We want the biaxial strain in the (001) plane that brings the maximum atomic spin moment of Ti3Fe5 (Im-3m) to 2.34 μB, with a tolerance of 0.01 μB. To find it, we run calculations with PBEsol in GPAW at several settings. Keep in mind that results can be obtained for -3, -2, -1 and 0 % only, so those are the settings we can check.

We start at -1 %. The result is 2.37 μB. We are above the target and need a second point to find the direction. At -2 %, the result is 2.34 μB. This meets the target of 2.34 μB within the tolerance, which took two runs in all.